### The share of Sb replaced by As at which GaAlSb2 (Cm) attains a specified formation energy

The aim is to find the share of Sb replaced by As at which GaAlSb2 (Cm) attains a formation energy of -0.3717 eV/atom (tolerance 0.0200 eV/atom). Calculations with PBE in VASP are used to answer this. Only the settings 0, 25, 50, 75 and 100 % are accessible to the calculations.

The run at 50 % returns -0.2745 eV/atom.
The first value lies above the target. To determine which way to proceed, a second calculation is made at 0 %, giving -0.1619 eV/atom.
The straight line through the previous two results meets the target at about 93 %. Taking the nearest available setting, 100 %, the value obtained is -0.4152 eV/atom.
A linear estimate from the last two results places the target near 83 %. At 75 %, the closest setting available, the value is -0.3384 eV/atom.
Between 75 % and 100 %, two neighbouring settings, the result passes through the target of -0.3717 eV/atom. Neither setting, however, gives a value within the tolerance, so the search finds no match. The nearest value is -0.3384 eV/atom, obtained with 75 %. Interpolating linearly gives an estimate of about 86 % for the target.